### Which share of Li replaced by Na gives Li2O (antifluorite) the wanted density

The aim is to find the share of Li replaced by Na at which Li2O (antifluorite) has a density of 2.30 g/cm³, to within 0.02 g/cm³. Calculations use PBEsol in VASP. The setting can take the values 0, 37.5, 62.5, 75 and 100 %, and runs at intermediate settings are not possible.

The search begins at 37.5 %, which gives 2.20 g/cm³. The result falls short of the target. To find the direction, we run at 0 % and obtain 2.06 g/cm³. A linear estimate from the last two runs puts the target near 64 %. We run at 62.5 %, the closest available setting, and obtain 2.29 g/cm³. This is within the tolerance, so the search stops here.